**Which biaxial strain in its plane gives ZrHfSe2S2 (single layer) the maximum zone-centre phonon frequency without LO shift we want?**

I want the maximum zone-centre phonon frequency without LO shift of ZrHfSe2S2 (single layer) to come to 293.5 cm⁻¹, within 0.9 cm⁻¹, and I search for the biaxial strain in its plane that achieves this with PBE calculations in Quantum ESPRESSO. Runs are available at -1, 0, +1 and +2 % and at no other setting.

I start at 0 % and get 300.6 cm⁻¹. Since the result is too high and one run shows no direction, I add a run at +1 %. It gives 293.6 cm⁻¹. Close enough: the search finishes here, after two runs in total.